### Searching among crystals of space group P3m1 for a crystal with a chosen band gap

Among 10 crystals of space group P3m1, the aim is to find a crystal with a band gap of 1.2 eV, within 0.1 eV. Each candidate is calculated in turn, using HSE06 in VASP 6.6.1. These calculations start from structures relaxed in a preceding step with PBEsol. Each candidate's mean atomic mass is already known and serves as a guide. The values are listed below.

```
candidate   mean atomic mass (u)
Ge2SnTe3                     108
Mg2Zn2SeS3                    44
LuCuS2                        76
RbAu3PI                      139
BaTiSe3                       84
AlBAsN                        32
GaInSbP                       84
ZrHfSO                        79
Zn2CdS3                       57
AlGaBi2                      129
```

Since, among crystals of space group P3m1, the band gap has mostly been smaller where the mean atomic mass is higher, the workflow takes this into account when choosing the next candidate.

The first calculation, for RbAu3PI, yields 0.7 eV. With the last result too low, AlGaBi2 is chosen next for its lower mean atomic mass of 129 u. Its calculation gives 0.0 eV. Contrary to the rule of thumb, AlGaBi2 lands further from the target, so the mean atomic mass cannot be the only factor. The search goes on. Since the result lies below the target, a crystal with a lower mean atomic mass is taken next: BaTiSe3, at 84 u, which gives 1.2 eV. This crystal satisfies the target within the tolerance, which ends the search after three runs.